This section determines, by PBE+D3(BJ) calculations in VASP 6.6.1, the number of layers that brings the minimum direct gap of MoSe2 (R3m) to 1.57 eV within 0.02 eV. Only the settings 1, 2, 3 and 5 layers can be computed.

At 3 layers the calculation yields 1.41 eV. Since the result lies below the target and one run fixes no direction, a further run is made at 1 layer. It yields 1.56 eV. The result lies within the tolerance, so the search ends here.